To find which of 11 crystals of four elements comes within 0.060 mₑ of an effective hole mass of 1.717 mₑ, I ran MS2 in VASP for one candidate at a time. The band gap for each candidate, from earlier calculations:

```
candidate  structure  band gap (eV)
KAs4IO6       P6/mmm           2.74
Li2TaVO6        P4/m           1.08
K2Y2S3O           Pm           2.72
Li2MoGeO6        R-3           2.51
Sc3AlInN5         Cm           1.48
Y2ScInN4       I-4m2           0.98
AlGaSbAs         R3m           0.70
Sc3AlInN5        R3m           1.20
Li2TaNbO6       P4/m           2.25
KLiNb2O6          R3           3.02
Cd4TeSeS2         Cm           0.78
```

Earlier results for crystals of four elements point to a rule that holds for most of them: a larger band gap goes with a larger effective hole mass. The candidates were picked on that basis. I started with K2Y2S3O. Its effective hole mass comes out as 0.722 mₑ. Below the target. KLiNb2O6 has a larger band gap, 3.02 eV, and gives 1.771 mₑ. This is the crystal I was looking for, so the search ends here.